For Al2GaN3 (Immm) I wanted the strain along [100] under uniaxial stress at which the volume per atom reaches 8.657 Å³, within 0.004 Å³. I searched for it with CHGNet 0.3.0+D3(BJ) calculations in the chgnet package. The available settings are -0.8, 0, +0.8 and +1.6 %. No runs are possible between or beyond these values.

The first run, at 0 %, gave 8.687 Å³.

The current value is too high. Stretching a crystal usually gives it more volume, so I chose -0.8 % as the next setting. It gave 8.655 Å³. Since this lies within the tolerance, no further runs were needed. The search took two runs in total.